At what share of Lu replaced by Y does LuZrHf2 (P-6m2) reach a density of 10.3 g/cm³, to within 0.1 g/cm³? Calculations with PBEsol in VASP can settle this. For this one, runs can be done at 0, 25, 50, 75 and 100 % and nowhere in between.

The first run, at 75 %, gives 9.9 g/cm³. Too low, but a single run doesn't show the trend. A second run at 25 % gives 10.8 g/cm³. Fitting a straight line to the last two runs suggests 53 %. The closest setting on offer is 50 %, and the result is 10.4 g/cm³. That meets the target within the tolerance, and the search ends here.